Runs with PBE+D3(BJ) in VASP determine at which biaxial strain in the (0001) plane the effective electron mass of WMo3S8 (P-6m2) comes to 0.63 mₑ, within 0.01 mₑ. Calculations can be run at -1, -0.5, 0, +0.5 and +1 % only.

The first run, at 0 %, gives 0.59 mₑ. The result lies below the target, and a single run gives no direction. The run at -1 % gives 0.54 mₑ. By a straight line through the last two runs, the target lies near +0.80 %. At +1 %, the nearest available setting, the result is 0.64 mₑ. That is close enough to the target, so the search stops here.